Which of 10 crystals of four elements has a minimum direct gap of 2.2 eV, within 0.2 eV? Candidates are calculated one at a time with G0W0@r2SCAN in VASP. Before the calculations, the structures were relaxed using PBEsol.

The table lists the mean atomic mass of the candidates, which is already available.

```
candidate    structure  mean atomic mass (u)
BeCdTeSe          P3m1                  82.0
CdPb3Te2Se2        R3m                 143.4
Ba2TiPbO6        Fm-3m                  62.6
Li3AlGa2O6       P-31m                  23.6
AlGa2Cu3O6        C2/m                  37.8
Ca2Zr2S3O3        Fmm2                  40.7
LaAl2BiO6        P-3m1                  49.8
Be2Cd3Se4S       I-4m2                  70.3
SnPb3Te2Se2        R3m                 144.2
LaScAl2O6        P-3m1                  33.4
```

Among crystals of four elements, a higher mean atomic mass has mostly gone together with a smaller minimum direct gap in earlier results, and the choice was made accordingly.

The search begins with LaAl2BiO6, which gives 4.0 eV.

Too high a value calls for a higher mean atomic mass. The next candidate, Be2Cd3Se4S with 70.3 u, gives 2.2 eV.

Since the result agrees with 2.2 eV, this crystal is the one that was looked for.